Selection from crystals of space group P1 by bulk modulus

Calculations with SevenNet-0+D3(BJ) in SevenNet were used to find, among 14 crystals of space group P1, one whose bulk modulus is 70.3 GPa, within 7.0 GPa. One candidate was calculated at a time. For each candidate the volume per atom was known beforehand from earlier calculations, as shown in the following table.

| candidate | volume per atom (Å³) |
|---|---|
| Mg4Zr2SiSnN8 | 13.2 |
| Mg4Hf2SiSnN8 | 13.0 |
| ZrHf2TiCl16 | 26.1 |
| ZnBe2Cd3O6 | 12.0 |
| Ti2Si3SnO12 | 15.4 |
| ZnBe2Cd3Se6 | 23.2 |
| SiGe3N4O2 | 13.3 |
| Mg4Si3GeN8 | 10.9 |
| Zn4Si3GeN8 | 10.6 |
| Cd4Si3GeN8 | 12.3 |
| Al3Ga4As7 | 22.8 |
| SbI3Cl7F | 31.7 |
| Hf3TiSe8 | 21.6 |
| YScSiGeO7 | 12.8 |

The candidates were chosen with the help of earlier results for crystals of space group P1, in which a larger volume per atom mostly goes together with a lower bulk modulus. The first calculation was done for ZrHf2TiCl16 and gave a bulk modulus of 12.3 GPa. To bring the result up, Hf3TiSe8 was taken next, as its volume per atom of 21.6 Å³ is smaller. It gave 60.9 GPa. Too low a result was obtained, and the next candidate, Ti2Si3SnO12, was picked for its smaller volume per atom of 15.4 Å³. Its result is 18.6 GPa. Against the rule of thumb, Ti2Si3SnO12 took the result further from the target. Evidently the volume per atom is not the only thing that matters, and the search went on. To bring the result up, Zn4Si3GeN8 was taken next, as its volume per atom of 10.6 Å³ is smaller. It gave 196.9 GPa. From a straight line through the last two results, a volume per atom of about 14.0 Å³ would be needed. SiGe3N4O2, with 13.3 Å³, is the closest of those left and gave 77.2 GPa. The target of 70.3 GPa is met within the tolerance, so this crystal is the one that was sought.